**Among crystals of four elements: finding a crystal with a given formation energy**

The question was which of 11 crystals of four elements had a formation energy of -0.87 eV/atom, within 0.10 eV/atom. We calculated the formation energy one candidate at a time, with MACE-MPA-0 in MACE 0.3.16. The table shows the mean nearest-neighbour distance of the candidates, as found in earlier calculations.

```
candidate           mean nearest-neighbour distance (Å)
Cs2CoNiCl6 (P-3m1)                                 2.67
Sc2AlRuO6 (P4/mmm)                                 1.98
AgPt2BiO4 (I4/mmm)                                 2.07
Sr2TlAgO4 (P4/mmm)                                 2.26
MgZn3TeS3 (Amm2)                                   2.41
Ba2TaAlO6 (Fm-3m)                                  2.17
Ba2LaRuO6 (R-3)                                    2.19
Y2ScAlO6 (R3)                                      2.03
Hf2TaNiSi4 (Pm)                                    2.47
Zr4Zn3SnO12 (Im-3)                                 2.12
CuAgIrMo (P3m1)                                    2.69
```

The choice followed earlier results for crystals of four elements. In these, the formation energy was mostly higher where the mean nearest-neighbour distance was larger.

Sr2TlAgO4 was calculated first. The formation energy was -1.55 eV/atom.

The result was below the target. We chose MgZn3TeS3, whose mean nearest-neighbour distance was larger at 2.41 Å. It gave -0.84 eV/atom.

That result lay within the tolerance. This was the crystal looked for, found after two runs.